A hunt through sheets that contain selenium for a given electron affinity

Which of 10 sheets that contain selenium has an electron affinity of 5.223 eV, within 0.060 eV? We calculate the electron affinity for one candidate at a time, with PBE+D3(BJ) in the unnamed code. The band gap of every candidate is already known from earlier calculations. Here they are.

| candidate | form | band gap (eV) |
|---|---|---|
| GeAsSe | 3 layers | 1.6 |
| Ga3SeS2 | single layer | 2.2 |
| HfSn2SeS5 | single layer | 0.6 |
| ZrHf2Se6 | 2 layers | 0.4 |
| Sb2TeSeS | single layer | 0.9 |
| Ga2SeS | single layer | 2.2 |
| HfSe2 | 4 layers | 0.4 |
| Zr2HfSe6 | 3 layers | 0.3 |
| HfPt2Se6 | 2 layers | 0.6 |
| ZrTiSnSe6 | single layer | 0.2 |

Earlier results give a useful hint, at least for sheets that contain selenium. The band gaps and electron affinities mostly move in opposite directions. So a candidate with a larger band gap likely has a smaller electron affinity.

First up is ZrHf2Se6, with an electron affinity of 5.102 eV.

Too low. Zr2HfSe6 has a smaller band gap, namely 0.3 eV, so it comes next. It gives 5.206 eV.

This crystal is the one that was sought, and the search stops.